**Screening gallium vacancies by defect formation energy**

Which of 8 gallium vacancies has a defect formation energy of 1.8 eV, within 0.2 eV? Candidates are calculated one at a time, using PET-OMat-S+D3(BJ) in UPET.

The table lists the outward shift of the neighbours for each candidate. The values come from earlier calculations.

```
candidate   crystal structure                                                                  defect  mean outward shift of neighbours (Å)
AlGa3Sb4                 Pmm2                              Ga vacancy (site 1 of 2), cell of 31 atoms                                -0.393
LiGaS2                   P3m1                                            Ga vacancy, cell of 35 atoms                                -0.221
Ga5BAs6                  Pmm2                              Ga vacancy (site 2 of 3), cell of 23 atoms                                -0.266
Ga2CdO4                spinel                                            Ga vacancy, cell of 27 atoms                                 0.238
GaTlGe2Te2                R3m                                            Ga vacancy, cell of 23 atoms                                -0.469
AlGaInN3                 P3m1  Ga vacancy, −1.5% biaxial strain in the (0001) plane, cell of 23 atoms                                 0.205
Ga3InAs4                 Amm2                              Ga vacancy (site 2 of 2), cell of 31 atoms                                -0.254
GaCuI4                    I-4                                            Ga vacancy, cell of 29 atoms                                -0.346
```

Earlier results for gallium vacancies show a trend. Those with a larger outward shift of the neighbours mostly have a higher defect formation energy. This guides the choice.

The opening candidate, the Ga vacancy in Ga5BAs6, yields 2.8 eV. The result is too high. Next is the Ga vacancy in AlGa3Sb4, with a smaller outward shift of the neighbours (-0.393 Å). It gives 1.9 eV. The result matches 1.8 eV. This crystal is the answer.